The strain along a shortest lattice vector under uniaxial stress at which TiPt2Se4S2 (single layer) reaches a given minimum direct gap

Task: find the strain along a shortest lattice vector under uniaxial stress at which TiPt2Se4S2 (single layer) has a minimum direct gap of 0.74 eV, within 0.01 eV. The runs use LDA in SIESTA 5.4.2. The geometries used here were relaxed with another method, r2SCAN. Runs are possible only at -2, -1, 0, +1 and +2 %.

The calculation at -2 % comes first. It gives 0.51 eV. The first value was too low, and it came from an end setting. Only one direction is open. The next run uses -1 % and gives 0.59 eV. From the last two runs, a straight line puts the target at about +0.9 %. The nearest setting is +1 %. There we get 0.74 eV. That is close enough. The search took three runs.